## Si3Ge2SnC2 (Cm): finding the biaxial strain in the (001) plane that gives the wanted in-plane stress

This page records a search for the biaxial strain in the (001) plane that brings the in-plane stress of Si3Ge2SnC2 (Cm) to -2.0 GPa (tolerance 0.2 GPa), using PBE in GPAW 26.7.0. The only settings available for runs are -1, -0.5, +0.5 and +1 %.

Starting at +0.5 %, I get 0.9 GPa. The result so far is too high. Since more stretching needs more tensile stress, I moved to -0.5 %, which gives -0.9 GPa. From a linear estimate over the last two runs, the target should be near -1.11 %. The nearest setting I can use is -1 %: -1.9 GPa. This lies within the tolerance, which ends the search after three runs.